Tuning the volume per atom of HfTiVN3 (P3m1) by biaxial strain in the (10-10) plane

The aim was to find the biaxial strain in the (10-10) plane at which HfTiVN3 (P3m1) attained a volume per atom of 9.60 Å³ within 0.02 Å³. Calculations were performed with AM05 in SIESTA. Only the settings -1.6, -0.8, 0, +0.8 and +1.6 % were available for the calculations.

The starting point was +1.6 %, with a result of 9.98 Å³. The value obtained so far was too high. Since stretching a crystal usually gives it more volume, the search moved to +0.8 %, which gave 9.88 Å³. A linear estimate based on the last two runs gave about −1.44 %, and the next calculation was made at the nearest setting, −1.6 %. It gave 9.59 Å³. The result was accordingly accepted as matching the target of 9.60 Å³, and the search was stopped.